The biaxial strain in the (001) plane is sought at which the mean nearest-neighbour distance of Sr2HfTiO6 (Pmm2) comes to 2.072 Å, within 0.003 Å. The mean nearest-neighbour distance is calculated with PBEsol in VASP. The admissible settings are -2.4, -1.2, 0, +1.2 and +2.4 %, and no others.

First result, at 0 %, is 2.087 Å. Result so far: too high. Known relation: stretching a crystal usually moves its atoms apart. Next setting accordingly: -2.4 %. Value: 2.053 Å. The last two runs, joined by a straight line, put the target near -1.1 %. Run at -1.2 %, the closest available: 2.074 Å. This is close enough to the target, and the search ends here after three runs.